## Tuning the volume per atom of Ga2In5As3P4 (R3m) through the biaxial strain in the (11-20) plane

For Ga2In5As3P4 (R3m), the volume per atom is to be brought to 26.6 Å³, within 0.1 Å³, by varying the biaxial strain in the (11-20) plane. Calculations with PET-OMat-S in UPET 0.3.1 supply the values. The accessible settings are limited to 0, +1, +2 and +3 %.

The search begins at +2 %, which gives 26.9 Å³.

The current result is too high, and stretching a crystal usually gives it more volume. This points to 0 % as the next setting. The run there gives 26.2 Å³.

The last two runs, joined by a straight line, meet the target near +1.1 %. Of the available settings, +1 % is closest. It gives 26.6 Å³.

With the target at 26.6 Å³, the result falls within the tolerance. The search therefore stops.